**Picking a crystal from sheets that contain sulfur by its minimum direct gap**

One of 12 sheets that contain sulfur is wanted with a minimum direct gap of 0.36 eV, within 0.04 eV. Candidates are calculated one at a time with PBE+D3(BJ), using Quantum ESPRESSO. For every candidate, the mean nearest-neighbour distance is known from previous calculations, as the following table shows.

| candidate | form | mean nearest-neighbour distance (Å) |
|---|---|---|
| In4Se3S | 2 layers | 2.61 |
| Bi2S2O | single layer | 2.50 |
| InS | parallel, S over a hollow | 2.53 |
| CaBiS2F | 2 layers | 2.51 |
| Sb2Te2S | 2 layers | 2.90 |
| Bi2S3 | parallel, S over a deeper S | 2.78 |
| In2SeS | parallel, S over a hollow | 2.60 |
| InSb2S4Cl | 2 layers | 2.55 |
| Al2SeS | parallel, Se over a hollow | 2.38 |
| Bi2Se2S | parallel, Se over S | 2.87 |
| In2S3 | 2 layers | 2.58 |
| GaInS2 | parallel, S over In | 2.45 |

The choice is guided by a trend seen in earlier results for sheets that contain sulfur: those with a larger mean nearest-neighbour distance mostly have a smaller minimum direct gap.

1. The search starts with GaInS2, which gives 1.47 eV.
2. Being too high, the result points towards a larger mean nearest-neighbour distance, so Bi2S3 is tried next. Its mean nearest-neighbour distance is 2.78 Å, and it yields 0.75 eV.
3. That is too high, so the next candidate should have a larger mean nearest-neighbour distance: Sb2Te2S, with 2.90 Å. It gives 0.35 eV.

Sb2Te2S delivers 0.35 eV, within range of 0.36 eV, which brings the search to an end.